Selecting among crystals of two elements by density

Which of 13 crystals of two elements has a density of 3.76 g/cm³, within 0.50 g/cm³? The density is calculated with RPBE+D3(BJ) in the unnamed plane-wave code, one candidate at a time. The following table gives the known mean atomic mass for every candidate.

| candidate | mean atomic mass (u) |
|---|---|
| FePt (P4/mmm) | 125.5 |
| CoO (rock salt) | 37.5 |
| GaN (zinc blende) | 41.9 |
| CdS (zinc blende) | 72.2 |
| GaP (zinc blende) | 50.3 |
| TaRu (P4/mmm) | 141.0 |
| GaAs (zinc blende) | 72.3 |
| AlN (zinc blende) | 20.5 |
| BN (zinc blende) | 12.4 |
| AlNi (CsCl type) | 42.8 |
| HgS (zinc blende) | 116.3 |
| LiF (CsCl type) | 13.0 |
| AlNi3 (Cu3Au type) | 50.8 |

Guide for the search: in earlier results for crystals of two elements, a higher mean atomic mass mostly came with a higher density. Starting with CdS, the density comes out as 5.14 g/cm³. The value exceeds the target. A crystal with a lower mean atomic mass is next, AlNi3 with 50.8 u, and it gives 8.55 g/cm³. The result for AlNi3 moved away from the target, against the rule of thumb. So the mean atomic mass is not all that counts, and the search goes on. Since the result is too high, I moved to LiF, whose mean atomic mass is lower at 13.0 u. The result is 2.99 g/cm³. Joining the last two results by a straight line gives a mean atomic mass of about 18.2 u. Among those left, AlN, at 20.5 u, is nearest. Its result is 3.48 g/cm³. This crystal is the one sought, and the search ends.